Search among crystals that contain bismuth for a specified mean nearest-neighbour distance

The aim is to identify, among 11 crystals that contain bismuth, one whose mean nearest-neighbour distance equals 2.9941 Å within 0.0400 Å. Each candidate is calculated separately in VASP 6.6.1 using PBEsol. The values of the mean atomic mass, known beforehand for all candidates, are given in the table below.

```
candidate,structure,mean atomic mass (u)
FeOsBi2I2,P2/m,153.0
NiSnBi2O6,R3,69.1
LaLuBiSb,R3m,161.2
Ag2BiPS4,C2/m,73.0
Li2BiAsO6,R3,39.4
AuRhBi4,I422,189.3
AuBiPI,R3m,141.0
Lu4Bi3P,Pm-3m,169.7
ScGaBi2O6,R3,62.9
Ba2TaBiO6,Amm2,76.1
TaVBi2O8,I-4m2,64.8
```

Among crystals that contain bismuth, earlier results indicate that a higher mean atomic mass mostly goes with a larger mean nearest-neighbour distance. The choice of candidates follows this trend.

The first candidate is AuBiPI, whose mean nearest-neighbour distance comes out as 2.7791 Å. This lies below the target. With its higher mean atomic mass of 169.7 u, Lu4Bi3P is calculated next and gives 2.9873 Å. The result is within the tolerance, and the search ends with this crystal.